There are 13 crystals of three elements to choose from. We look for one with a band gap of 3.65 eV, within 0.04 eV. The band gap is calculated with GLLB-SC in GPAW, one candidate at a time. The atomic positions and cells had already been relaxed with r2SCAN+rVV10. The table below lists the candidates with their known mean atomic mass.

```
candidate  structure  mean atomic mass (u)
Ge2SeS        P2_1/c                  64.1
Mo4Te5Se3         Cm                 104.9
MgBeC4          Cmmm                  13.6
IrTe6I3         R-3c                 133.9
Ge3PbSe4          Pm                  92.6
Pb2SeS          P4mm                 131.4
Mo4TeS7          R3m                  61.3
Sn8Te5S3          Cm                 105.2
W2TeSe3         P3m1                 122.0
PdGeS3          C2/m                  55.0
MgSnS2        P4/nmm                  51.8
Ge2SeS            Pm                  64.1
Sc2Ge2Te5      P-3m1                  97.0
```

Earlier data on crystals of three elements help here. In these, the band gap is mostly smaller where the mean atomic mass is higher. This tells us which candidate to try.

First comes Mo4Te5Se3. The calculated band gap is 0.98 eV. We are below the target. Next is MgSnS2, with a lower mean atomic mass of 51.8 u. Its result is 1.45 eV. This is too low. So we pick a crystal with a lower mean atomic mass: MgBeC4, with 13.6 u. It gives 3.67 eV. The tolerance is met. We have found the crystal we were looking for.